The question is which strain along [001] under uniaxial stress brings the density of GaIn4Sb5 (Imm2) to 5.549 g/cm³, with a tolerance of 0.004 g/cm³. It is answered with r2SCAN calculations in VASP 6.6.1. No runs can be made at settings other than -2.4, -1.2, 0, +1.2 and +2.4 %.

A first run at -1.2 % yields 5.595 g/cm³. The last result is too high. Given that stretching a crystal usually lowers its density, the search moves to +1.2 %. This setting yields 5.551 g/cm³. With this result the target of 5.549 g/cm³ is met within the tolerance, after two runs in total.